We seek the pressure at which LiZnF3 (Cmcm) has a minimum direct gap of 8.25 eV, to within 0.02 eV. The minimum direct gap is calculated with GLLB-SC using GPAW. The geometries used here come from an earlier relaxation with PBE. Consider only 0, 4, 8 and 16 GPa, since runs at any other setting are not possible here.

The first run, at 8 GPa, gives 8.34 eV. The first value lies above the target. A second run at 4 GPa is needed to find the direction, and it yields 8.24 eV. Since this agrees with the target 8.25 eV within the tolerance, the search stops here.